The question is which of 9 crystals that contain molybdenum has a formation energy of -0.421 eV/atom, within 0.030 eV/atom. To answer it, the formation energy is calculated with MACE-MPA-0 in MACE 0.3.16, one candidate after the other. Below, the mean nearest-neighbour distance of each candidate is given as found in earlier calculations.

```
candidate            mean nearest-neighbour distance (Å)
NbIr2MoSi2 (Pmn2_1)                                 2.46
Rh8Mo (I4/mmm)                                      2.69
WMo7N8 (P3m1)                                       2.17
MoSiGe (Cmcm)                                       2.62
Ti4MoN5 (R-3m)                                      2.12
NbMoAs4 (P2/m)                                      2.59
TaNbMnMo3 (R3m)                                     2.69
NiMo (Pmma)                                         2.59
TaMo2B6 (P6/mmm)                                    1.99
```

For crystals that contain molybdenum, earlier results suggest that the mean nearest-neighbour distance and the formation energy tend to rise together. Candidates with a larger mean nearest-neighbour distance are therefore expected to have a higher formation energy.

For NbIr2MoSi2, the first candidate, the calculated formation energy is -0.701 eV/atom. Too low. A larger mean nearest-neighbour distance should help, so MoSiGe (2.62 Å) comes next and yields -0.299 eV/atom. The result lies above the target. The next candidate therefore has a smaller mean nearest-neighbour distance: NbMoAs4, at 2.59 Å, which gives -0.409 eV/atom. This crystal is the one that was looked for, and the search ends here.